## Screening crystals of space group Pm-3m for a given Debye temperature

Search over 13 crystals of space group Pm-3m for a Debye temperature of 836.60 K, within 30.00 K. Method: PBE. Program: VASP. One candidate per run. From earlier calculations, the candidates have the following values of volume per atom.

```
candidate  volume per atom (Å³)
SrB6                     10.574
Ba4TeSe3                 38.820
Hf3NbN4                  11.444
V4CN3                     8.794
Na8SeS3                  24.399
Nb4CN3                   10.903
MgSn3Se4                 26.395
Sc3AlC                   18.373
Cd3PbSe4                 25.273
Cd4SeS3                  21.543
Rb8SeS3                  41.188
Ge4TeS3                  22.166
Ge                       19.918
```

For crystals of space group Pm-3m, earlier results indicate that the Debye temperature is mostly lower where the volume per atom is larger. The search uses this to decide which candidate to try.

The search starts with Cd4SeS3. The result is 277.13 K. This is too low. The next candidate is V4CN3, whose volume per atom is smaller, at 8.794 Å³. It gives 852.37 K. That matches 836.60 K. Search done after two runs.